Out of 14 crystals of space group R-3, which one comes to a volume per atom of 18.701 Å³, within 0.700 Å³? We check the candidates one after another with PET-MAD-S 1.6+D3(BJ) in UPET 0.3.1. What we already know is the mean atomic mass of each crystal:

| candidate | mean atomic mass (u) |
|---|---|
| Mg3WO6 | 35.27 |
| InGeTe3 | 114.05 |
| Na2MoSnO6 | 35.66 |
| Sr3WO6 | 54.27 |
| MgSbSe3 | 76.60 |
| Ba3WO6 | 69.18 |
| MgSnO3 | 38.20 |
| Ge2H2O3 | 27.90 |
| Li8TiO6 | 13.29 |
| LiAsF6 | 24.48 |
| Ca3WO6 | 40.01 |
| LiAsCl6 | 36.82 |
| LiAsH6 | 10.99 |
| Li8PbO6 | 23.91 |

Past results for crystals of space group R-3 point the way, since a higher mean atomic mass in these crystals has mostly come with a larger volume per atom.

Our first calculation, for LiAsF6, gives 11.143 Å³.

The value lies below the target. A crystal with a higher mean atomic mass should help, so Ba3WO6 (69.18 u) is next, giving 18.227 Å³.

That settles it: this crystal is the one we were after.